# CaF2 (fluorite): adjusting the strain along [001] under uniaxial stress to reach a given mean nearest-neighbour distance

Our question concerns CaF2 (fluorite): what strain along [001] under uniaxial stress brings its mean nearest-neighbour distance to 2.407 Å, give or take 0.001 Å? To find out, we run revPBE+D3(BJ) calculations in CP2K 2026.2. Keep in mind that runs are available only at 0, +1, +2 and +3 %, so the answer has to be one of these values.

At 0 %, where we start, the calculation gives 2.391 Å. Our current result is too low, and we know that stretching a crystal usually moves its atoms apart. This tells us which side of the range to search, and the next run, with +1 %, gives 2.396 Å. Fitting a straight line through the last two runs, we expect the target at about +3.2 %, so the next run is at +3 %, the nearest possible setting. It gives 2.407 Å. This result is within the tolerance, which completes the search.